We looked for the biaxial strain in the (0001) plane that brings the minimum direct gap of MoS2 (P6_3/mmc) to 1.586 eV (tolerance 0.020 eV), calculating with LDA (VWN) in FLEUR. The geometries used here come from an earlier relaxation with PBE+D3(BJ). The settings open to us are limited to -2, -1, 0, +1 and +2 %.

Starting at 0 %, we obtain 1.699 eV. The value lies above the target, so a second point at -2 % was calculated to fix the direction. It gives 1.938 eV. Drawing a straight line through the last two results suggests about +0.9 %. The nearest setting we can use is +1 %, giving 1.590 eV. That is within the tolerance of the target, so the search stops here.